At what share of Sc replaced by Y does the formation energy of Sc3Ga2InN6 (Cm) reach -0.93 eV/atom, within 0.01 eV/atom? Calculations with PBEsol in the unnamed code are used to answer this. The available settings are limited to 0, 33.3, 66.7 and 100 %.

The search begins at 66.7 %, with a result of -0.89 eV/atom.

The result is too high. With only one point the direction is unknown, so the next run is at 100 %, giving -0.86 eV/atom.

A straight line through the two latest runs meets the target at roughly 22 %. The next run is therefore at 33.3 %, the nearest available setting, giving -0.93 eV/atom.

The result lies within the tolerance, so the search stops here.